This section seeks, among 10 crystals of space group P-62m that contain germanium, one whose degree of spin polarisation near the Fermi level is 15.86 % within 2.00 %. Each candidate is calculated in turn with PBEsol in the unnamed code.

For each candidate, the mean nearest-neighbour distance is already known from earlier calculations and is given in the following table.

| candidate | mean nearest-neighbour distance (Å) |
|---|---|
| HfMnGe | 2.560 |
| Fe6Ge2B | 2.248 |
| VFeGe | 2.399 |
| Fe6Ge2C | 2.232 |
| CrFeGe | 2.381 |
| MnPdGe | 2.549 |
| FeMoGe | 2.435 |
| AlFe6Ge2 | 2.429 |
| GaFe6Ge2 | 2.430 |
| TaFeGe | 2.465 |

Within crystals of space group P-62m that contain germanium, earlier results show that the degree of spin polarisation near the Fermi level is mostly lower where the mean nearest-neighbour distance is larger. This tendency guides the selection.

1. Starting with MnPdGe, the calculation gives 29.08 %.
2. To bring the value down, the next candidate is HfMnGe, whose mean nearest-neighbour distance is larger at 2.560 Å. The result is 16.37 %.

With this result inside the tolerance, the search among crystals ends after two runs.